At which share of P replaced by N does the lattice parameter a of Al4AsP3 (Amm2) reach 3.7133 Å, within 0.0300 Å? This is answered by calculations with PBEsol in VASP 6.6.1. For this question, the available settings are 0, 33.3, 66.7 and 100 % only.

The search starts at 0 %. The result there is 3.9040 Å.

An extreme setting was used first, and the value it produced is above the target. Because no setting lies further out, the search proceeds inward to 66.7 %, which gives 3.4488 Å.

The last two results, joined by a straight line, meet the target at about 28 %. At 33.3 %, the available setting closest to this, the result is 3.6968 Å.

This is within the tolerance, so the search ends.